Task: find which of 11 tantalum-doped crystals has a change in volume per atom of −1.865 %, within 0.090 %. The change in volume per atom is calculated for one candidate at a time with r2SCAN+D3(BJ) in the unnamed code.

The distance to the site's neighbours of every candidate is known from earlier calculations and is listed below.

```
candidate   crystal structure                      defect  mean distance to neighbours (Å)
TiSe2                    R-3m  Ta-doped, cell of 36 atoms                           2.5675
HfTe2               CdI2 type  Ta-doped, cell of 27 atoms                           2.8203
HfSe2               CdI2 type  Ta-doped, cell of 27 atoms                           2.6016
Nb2WMoS8                 Pmm2  Ta-doped, cell of 48 atoms                           2.4426
HfNbSnS6                 P3m1  Ta-doped, cell of 36 atoms                           2.4710
Mo4Se5S3                   Cm  Ta-doped, cell of 24 atoms                           2.5242
InSb              zinc blende  Ta-doped, cell of 32 atoms                           2.7320
TiNbB2                   Amm2  Ta-doped, cell of 28 atoms                           2.4112
Mg3Nb6O11               P-3m1  Ta-doped, cell of 40 atoms                           2.1080
W4Te3S5                    Cm  Ta-doped, cell of 24 atoms                           2.5022
Zr2TiSe4S2               P3m1  Ta-doped, cell of 36 atoms                           2.5949
```

Earlier results for tantalum-doped crystals indicate that those with a larger distance to the site's neighbours mostly have a smaller change in volume per atom, and the search uses this. Starting with Ta-doped TiSe2, the result is −0.023 %. Next, with a larger distance to the site's neighbours: Ta-doped HfTe2 (2.8203 Å), giving −1.905 %. The crystal therefore meets the target −1.865 %, which completes the search.